A crystal with a maximum zone-centre phonon frequency without LO shift of 847.5 cm⁻¹, to within 30.0 cm⁻¹, is to be found among 15 crystals of space group R3m that contain oxygen. Each candidate is calculated in turn with PBEsol in the unnamed plane-wave code. The mean nearest-neighbour distance of each candidate, known from earlier calculations, is listed in the following table.

<table>
<tr><th>candidate</th><th>mean nearest-neighbour distance (Å)</th></tr>
<tr><td>BaSrTi2O6</td><td>2.0574</td></tr>
<tr><td>HgO</td><td>2.2171</td></tr>
<tr><td>VGa3O7</td><td>1.7976</td></tr>
<tr><td>NaCoTeO</td><td>2.2719</td></tr>
<tr><td>CdO</td><td>2.1842</td></tr>
<tr><td>BaMgTi2O6</td><td>1.9574</td></tr>
<tr><td>MgZnO2</td><td>1.9686</td></tr>
<tr><td>CsLiTaNbO6</td><td>1.9966</td></tr>
<tr><td>Cr3PO7</td><td>1.7178</td></tr>
<tr><td>ZnO</td><td>1.9694</td></tr>
<tr><td>BaCaTi2O6</td><td>2.0142</td></tr>
<tr><td>InGaZnO4</td><td>1.9826</td></tr>
<tr><td>TiCuO2</td><td>2.0928</td></tr>
<tr><td>ZrSnO3</td><td>2.0606</td></tr>
<tr><td>Fe3PO7</td><td>1.7398</td></tr>
</table>

Earlier results for crystals of space group R3m that contain oxygen show that those with a larger mean nearest-neighbour distance mostly have a lower maximum zone-centre phonon frequency without LO shift. This was used to guide the choice of candidates.

The search begins with HgO, which gives 298.3 cm⁻¹. Since the value is too low, a candidate with a smaller mean nearest-neighbour distance is chosen. VGa3O7 (1.7976 Å) gives 994.7 cm⁻¹. With the result too high, BaMgTi2O6 is taken next, as its mean nearest-neighbour distance of 1.9574 Å is larger. It gives 823.3 cm⁻¹. The target 847.5 cm⁻¹ is thereby met, so this crystal was taken as the one looked for.